The aim is to find the pressure that brings the lattice parameter a of Au2Bi (cubic Laves) to 8.04 Å within 0.01 Å, using PBE calculations performed in VASP. The available runs are restricted to the settings 0, 0.5, 1 and 1.5 GPa.

Starting at 0 GPa, the calculation returns 8.08 Å.

It is known that pressure usually shortens the lattice parameters. With the present value too high, the appropriate next setting is 1 GPa, and it gives 8.06 Å.

The direction of the last step was correct, but the target was not reached. Continuing to 1.5 GPa gives 8.04 Å.

This meets the target within the tolerance, and the search is concluded.